## Search among crystals of space group I-4m2 for a crystal with a set formation energy

It is to be found which of 9 crystals of space group I-4m2 reaches a formation energy of −2.3154 eV/atom to within 0.1000 eV/atom. For this, LDA calculations in VASP are run on one candidate at a time.

The mean nearest-neighbour distance of each candidate, as known from earlier calculations, is listed in the following table.

| candidate | mean nearest-neighbour distance (Å) |
|---|---|
| Hg3SeS2 | 2.5484 |
| Cu2IN | 2.0075 |
| TaNbP2O8 | 1.6487 |
| HfGeO4 | 1.9132 |
| Zn5TeS4 | 2.3386 |
| GaGeSbTe4 | 2.8717 |
| Mg6ZnS7 | 2.4001 |
| NbWO4 | 1.9779 |
| ZrTiO4 | 1.9649 |

For crystals of space group I-4m2, it is known from earlier results that a larger mean nearest-neighbour distance mostly goes with a higher formation energy. Candidates are chosen with this in mind.

A first calculation was made for Mg6ZnS7, giving −1.4201 eV/atom. Since the result was too high, Cu2IN was chosen next for its smaller mean nearest-neighbour distance of 2.0075 Å. A value of 0.1560 eV/atom was obtained. The result for Cu2IN moved away from the target, against the rule of thumb, so the mean nearest-neighbour distance is evidently not all that counts. The search was continued. Since the result was too high, TaNbP2O8 was chosen next for its smaller mean nearest-neighbour distance of 1.6487 Å. A value of −2.3032 eV/atom was obtained. With this result, the crystal sought is identified, and the search is stopped.